Target: a distance to the site's neighbours of 2.5235 Å for Ni (fcc), with a tolerance of 0.0020 Å. We vary the share of Ni replaced by W and calculate each case with PET-OMat-S in UPET 0.3.1. The available runs are at 0, 3.7, 6.25 and 12.5 % only.

We start at 6.25 % and get 2.5109 Å.

Too low, and with a single point the direction is unclear. A second run at 12.5 % gives 2.5241 Å. This is close enough to 2.5235 Å, within the tolerance. The search ends after two runs.